**Which biaxial strain in the (010) plane sets the volume per atom of Cu2GeSe3 (Imm2) to a given value**

The aim is the biaxial strain in the (010) plane at which Cu2GeSe3 (Imm2) has a volume per atom of 22.250 Å³ (tolerance 0.030 Å³). Runs were done with HSE12s in the unnamed plane-wave code. The setting can only take the values -1, -0.5, 0, +0.5 and +1 %.

At 0 % the result is 21.946 Å³. Current result: too low. Stretching a crystal usually gives it more volume, so the correction points one way, and +1 % is the next run. It gives 22.233 Å³. So +1 % is the answer, giving 22.233 Å³ against a target of 22.250 Å³, after two runs.